### A wanted ionisation energy sought among films that contain aluminium

Calculations with PBE in VASP are made for one candidate at a time, to find which of 11 films that contain aluminium has an ionisation energy of 3.1 eV within 0.1 eV.

Earlier calculations give the following values of the band gap for the candidates.

```json
[
  {"candidate": "AlGa3BP5(100)", "crystal structure": "–", "film": "9 Å, B at the surface", "band gap (eV)": 0.88},
  {"candidate": "NbAlO4(100)", "crystal structure": "C2/m", "film": "5.8 Å", "band gap (eV)": 3.58},
  {"candidate": "AlGa2Sb2As(100)", "crystal structure": "Imm2", "film": "4.3 Å", "band gap (eV)": 0.81},
  {"candidate": "AlBPN(11-20)", "crystal structure": "P3m1", "film": "6.3 Å", "band gap (eV)": 1.90},
  {"candidate": "Al3GaAs3P(010)", "crystal structure": "Cm", "film": "4.0 Å", "band gap (eV)": 1.92},
  {"candidate": "GaAlP2(11-20)", "crystal structure": "R3m", "film": "3.9 Å", "band gap (eV)": 2.08},
  {"candidate": "ScAl6In2N9(11-20)", "crystal structure": "–", "film": "10 Å, Sc at the surface", "band gap (eV)": 1.51},
  {"candidate": "AlB2SbP2(11-20)", "crystal structure": "P3m1", "film": "3.6 Å", "band gap (eV)": 1.25},
  {"candidate": "Al3In2SbAs4(11-20)", "crystal structure": "R3m", "film": "8.5 Å", "band gap (eV)": 1.12},
  {"candidate": "AlIn4As5(11-20)", "crystal structure": "R3m", "film": "4.3 Å", "band gap (eV)": 1.60},
  {"candidate": "Sc5AlN6(100)", "crystal structure": "C2/m", "film": "14.2 Å", "band gap (eV)": 0.20}
]
```

Earlier results for films that contain aluminium show that a larger band gap mostly goes with a higher ionisation energy. This is used to guide the choice.

The first candidate is GaAlP2(11-20), for which an ionisation energy of 5.8 eV is obtained.

Too high a value is obtained, so the search moves to a smaller band gap. For Sc5AlN6(100), with 0.20 eV, the result is 3.2 eV.

The crystal sought is thus found after two runs.